Strain along [11-20] under uniaxial stress needed for a chosen minimum direct gap in MoSe2 (R3m)

This search uses M11 in VASP 6.6.1 to find out at which strain along [11-20] under uniaxial stress the minimum direct gap of MoSe2 (R3m) comes to 6.16 eV, within 0.01 eV. For the record, HSE06+D3 was used to relax the crystal structures before these values were calculated. Runs can be done only at -3, -2, -1 and 0 %, and at no other settings.

Run one is at 0 % and comes out at 6.01 eV.

Run one used an extreme setting, and its value was too low. That leaves settings on one side only, and -2 % comes next, giving 6.16 eV.

This is close enough to 6.16 eV, and the search ends.